**Screening crystals of space group I4/mmm for a specified bulk modulus**

The question considered is which of 13 crystals of space group I4/mmm reaches a bulk modulus of 179 GPa, with a tolerance of 10 GPa. The bulk modulus is computed candidate by candidate, with PET-OMAD-S in UPET 0.3.1. Values of mean nearest-neighbour distance from earlier calculations are available for all candidates and are shown here.

\begin{tabular}{lr}
\hline
candidate & mean nearest-neighbour distance (Å) \\
\hline
SrZn2Ag2 & 2.717 \\
Hf2Hg & 3.031 \\
LaCo2Si2 & 2.425 \\
Ti2WN3 & 2.102 \\
ZrTi2CN2 & 2.105 \\
Ta4VC5 & 2.148 \\
Ba2HfO4 & 2.237 \\
Zr3TiH8 & 1.969 \\
ZrHf2C3 & 2.303 \\
Pb3SeS2 & 2.946 \\
TlCu2Se2 & 2.615 \\
ZrCo2Si2 & 2.349 \\
Nb8In & 2.805 \\
\hline
\end{tabular}

The search draws on a tendency seen in earlier results for crystals of space group I4/mmm, where those with a larger mean nearest-neighbour distance mostly have a lower bulk modulus.

The search starts with ZrTi2CN2, which gives 246 GPa. As the result exceeds the target, the next candidate should have a larger mean nearest-neighbour distance. ZrCo2Si2, with 2.349 Å, yields 182 GPa. This crystal is the one that was sought, and the search ends here.